At what biaxial strain in the (0001) plane does the volume per atom of MoSe2 (P6_3/mmc) come to 19.606 Å³, within a tolerance of 0.050 Å³? This is settled by calculations at the LDA level in Quantum ESPRESSO 7.5. Calculations are, however, available only at -1.6, -0.8, 0, +0.8 and +1.6 %, so the answer must be drawn from these settings alone.

We begin at 0 %, which gives 19.341 Å³.

+0.8 % is the setting taken next. The reasoning is straightforward: the value is at present too low, and stretching a crystal usually gives it more volume. At +0.8 % the calculation gives 19.573 Å³.

This falls within the tolerance, and the search concludes after two runs.